To identify the biaxial strain in the (0001) plane giving a density of 6.36 g/cm³ (tolerance 0.01 g/cm³) for HfSnSe2S2 (P-3m1), we performed LDA calculations in SIESTA 5.4.2 at several settings. Runs are available at -1.5, -1, -0.5 and 0 % and at no other settings.

At −1.5 %, the calculated value is 6.44 g/cm³.

Because stretching a crystal usually lowers its density, a result that is too high points towards −1 %. The calculation at that setting gives 6.40 g/cm³.

The last two values, joined by a straight line, point to about −0.50 %. Since −0.5 % is the closest available setting, it was used next and gives 6.36 g/cm³.

This meets the target within the tolerance, and the search is therefore complete.